# The lattice parameter a of MoTe2 (single layer) as a function of share of Te replaced by Se

The study seeks the share of Te replaced by Se at which MoTe2 (single layer) has a lattice parameter a of 3.344 Å, within 0.010 Å. We run WC in Quantum ESPRESSO 7.5 to find it. Runs are available at 0, 33.3, 66.7, 83.3 and 100 % and at no other setting.

The first run, at 83.3 %, gives 3.309 Å. The value lies below the target. With only one run, the direction is unclear, so a second run at 100 % follows and gives 3.273 Å. Drawing a straight line through the last two results places the target near 67 %. We take 66.7 %, the nearest setting we can use, and obtain 3.344 Å. The result lies within the tolerance, which ends the search after three runs.